My aim was a crystal with an elastic constant C33 of 247.86 GPa, within 7.00 GPa, chosen from 11 crystals of space group I-4m2. I calculated each candidate's elastic constant C33 in turn with PET-OMAD-S in UPET.

For each candidate, the mean nearest-neighbour distance is known from earlier calculations. Here are the values.

| candidate | mean nearest-neighbour distance (Å) |
|---|---|
| ZnCd2Te3 | 2.73 |
| GaIn2P3 | 2.46 |
| Mg2Zn2CdS5 | 2.39 |
| ZrGeO4 | 1.93 |
| AlGa2As2P | 2.41 |
| Ga2InSb3 | 2.68 |
| Mg2Zn2CdTe5 | 2.70 |
| BaSrSi4 | 2.63 |
| Al2GaIn2N5 | 1.99 |
| Mg2Zn2CdSe5 | 2.51 |
| ZrZnAgC2 | 2.09 |

Among crystals of space group I-4m2, earlier results suggest that a larger mean nearest-neighbour distance mostly goes with a lower elastic constant C33. That gave me a way to choose.

The search opens with BaSrSi4, whose elastic constant C33 turns out to be 137.61 GPa. The value is too low, so the next candidate has a smaller mean nearest-neighbour distance: ZrZnAgC2, at 2.09 Å, giving 153.38 GPa. The result is below the target, so I picked ZrGeO4, whose mean nearest-neighbour distance is smaller at 1.93 Å. It gives 250.90 GPa. So ZrGeO4 it is, with 250.90 GPa. That took three runs.